## Effect of biaxial strain in the (001) plane on the mean nearest-neighbour distance of In4SbAs3 (Amm2)

Sought here is the biaxial strain in the (001) plane at which In4SbAs3 (Amm2) attains a mean nearest-neighbour distance of 2.7037 Å, within 0.0020 Å, as calculated with PET-OMat-S in UPET 0.3.1. Only the following settings are available for the runs: -4.5, -3, -1.5 and 0 %.

A first run at -4.5 % results in 2.6698 Å. It is known that stretching a crystal usually moves its atoms apart. As the current value is too low, the next setting is -1.5 %, and it gives 2.6924 Å.

The last two runs, joined by a straight line, point to about 0.0 %. Taking the nearest setting, 0 %, gives 2.7035 Å. The target of 2.7037 Å is met within the tolerance, and no further runs are needed.